**Finding the strain along [111] under uniaxial stress that gives Si3SnC4 (P-43m) the right mean nearest-neighbour distance**

This search looks for the strain along [111] under uniaxial stress that brings the mean nearest-neighbour distance of Si3SnC4 (P-43m) to 1.9300 Å, to within 0.0010 Å, using r2SCAN in the unnamed plane-wave code. Runs are available at -1.6, -0.8, 0, +0.8 and +1.6 % and at no other settings.

At +1.6 %, the opening run comes out at 1.9425 Å.

So far the result is too high. Physics offers a guide here: stretching a crystal usually moves its atoms apart. Following that hint, the next run uses 0 % and yields 1.9398 Å.

Since the last step was on course but too small, the next run is placed further along, at -1.6 %, and yields 1.9212 Å.

Fitting a straight line to the last two points puts the target near -0.84 %. At -0.8 %, the nearest setting available, the result is 1.9303 Å.

That falls inside the tolerance, which brings the search to a close.

Here is the full set of runs, in the order in which they were performed.

| strain (%) | mean nearest-neighbour distance (Å) |
|---|---|
| 1.6 | 1.9425 |
| 0 | 1.9398 |
| -1.6 | 1.9212 |
| -0.8 | 1.9303 |